Which of 13 films with (10-10) faces has an electron affinity of 3.467 eV, within 0.060 eV? The electron affinity is calculated for one candidate at a time with r2SCAN in VASP 6.6.1.

Previous calculations have determined the band gap of each candidate. These values are collected in the table below.

| candidate | crystal structure | film | band gap (eV) |
|---|---|---|---|
| Al5GaN6(10-10) | P31m | 9.4 Å | 3.4 |
| Mg3Se2S(10-10) | P-3m1 | 13.1 Å | 1.2 |
| AlAs(10-10) | wurtzite | 14.0 Å | 1.8 |
| InAs(10-10) | wurtzite | 7.4 Å | 1.1 |
| Ga2InP3(10-10) | P6_3mc | 6.8 Å | 1.5 |
| AlN(10-10) | P6_3/mmc | 17.2 Å | 2.3 |
| MoBiF6(10-10) | R-3 | 4.9 Å | 2.0 |
| CdPbSeS(10-10) | P6_3mc | 3.6 Å | 1.7 |
| MgTe(10-10) | P6_422 | 6.5 Å | 2.4 |
| CsCaBr3(10-10) | P6_3/mmc | 6.7 Å | 5.1 |
| CdPbSe2(10-10) | P6_3mc | 3.7 Å | 1.6 |
| K2TiF6(10-10) | P-3m1 | 19.8 Å | 5.4 |
| ScAl2GaO6(10-10) | P-3m1 | 8.2 Å | 3.0 |

In earlier results for films with (10-10) faces, the electron affinity mostly falls as the band gap rises, so that a larger band gap goes with a smaller electron affinity. The candidates are chosen accordingly.

1. The search begins with Ga2InP3(10-10), which gives 3.839 eV.
2. Because the value is too high, the search turns to AlN(10-10), which has a larger band gap (2.3 eV). The calculation gives 2.374 eV.
3. By a straight line through the two latest results, the target lies near a band gap of 1.7 eV. So next is CdPbSeS(10-10), at 1.7 eV: 3.570 eV.
4. From the last two points, a straight line predicts a band gap of roughly 1.8 eV. The nearest remaining crystal is AlAs(10-10), with 1.8 eV. It yields 3.761 eV.
5. Contrary to the rule of thumb, AlAs(10-10) lies further from the target than the previous candidate. This shows that the band gap is not the only factor, and the search goes on. Since the value is too high, a candidate with a larger band gap is chosen next. This is MoBiF6(10-10), whose band gap is 2.0 eV, and its result is 3.445 eV.

This value matches 3.467 eV within the tolerance, so this crystal is the one that was looked for.